Aim: find among 11 crystals that contain yttrium one whose formation energy is −0.937 eV/atom, within 0.100 eV/atom. Candidates are run one by one with SevenNet-0 in SevenNet 0.13.0.

Below, for each candidate, is its mean atomic mass, which is known beforehand.

| candidate | mean atomic mass (u) |
|---|---|
| YNbO4 (C2/c) | 40.97 |
| NaYZn6P5 (I4mm) | 50.70 |
| YAl2GaO6 (R32) | 30.86 |
| YScGa2N4 (Cm) | 41.17 |
| YNbO4 (P2/c) | 40.97 |
| YGa4N5 (R-3m) | 43.78 |
| YScInN3 (P3m1) | 48.45 |
| YScGa6N8 (C2/m) | 41.52 |
| LaYH6O6 (P-6) | 23.56 |
| YMgIr (Imma) | 101.81 |
| Y3Si5N9O (Pbcm) | 30.51 |

Earlier results for crystals that contain yttrium show that those with a higher mean atomic mass mostly have a higher formation energy, which guides the choice here.

1. The calculation for YGa4N5, the first candidate, gives −0.334 eV/atom.
2. Too high. Moving to a lower mean atomic mass, we try YAl2GaO6 (30.86 u), which gives −2.724 eV/atom.
3. Below target, hence a candidate with a higher mean atomic mass: YScGa6N8, with 41.52 u, giving −0.495 eV/atom.
4. Since that is too high, YNbO4 (C2/c) is run next for its lower mean atomic mass (40.97 u). It gives −3.129 eV/atom.
5. Too low. Moving to a higher mean atomic mass, we try YScGa2N4 (41.17 u), which gives −0.926 eV/atom.

That is the one. Five runs in all.